Using r2SCAN in VASP, we calculate the density of one candidate at a time, looking among 9 crystals of space group Cm for one that gives 9.9 g/cm³ within 0.2 g/cm³. The table below gives the mean atomic mass of each candidate, which we know beforehand.

```
candidate    mean atomic mass (u)
Si3Ge7C2                     51.4
MgZn3O4                      35.6
Al3Ga4Sb3N4                  55.8
TaNb3N4                      64.5
Si4Ge4Sn3Pb                  80.5
Ta3W3C5                     104.9
Ge8Te5Se3                    91.0
YSc2AlN4                     32.7
Si14GeSn                     36.5
```

Among crystals of space group Cm, earlier results show that the density is mostly higher when the mean atomic mass is higher. This guides our choice of candidate. First up is Ta3W3C5, for which we obtain 15.3 g/cm³. We are above the target, so we go to TaNb3N4, whose mean atomic mass of 64.5 u is lower. This gives 9.9 g/cm³. This is within the tolerance of the target, so this crystal is the one we were looking for.